# Finding the number of layers at which NbSe2 (P6_3/mmc) reaches a target work function

Calculations with LDA in Quantum ESPRESSO are used to find the number of layers at which the work function of NbSe2 (P6_3/mmc) equals 5.767 eV to within 0.005 eV. Structural relaxation had already been done with PBE+D3(BJ), and the calculations use those structures. Only the settings 1, 2, 3 and 4 layers were available for the runs.

The first run, at 3 layers, gives 5.851 eV.

One run does not reveal in which direction a lower value lies, so a second run is made at 1 layer. The result is 5.768 eV. The tolerance is satisfied at this point, which concludes the search.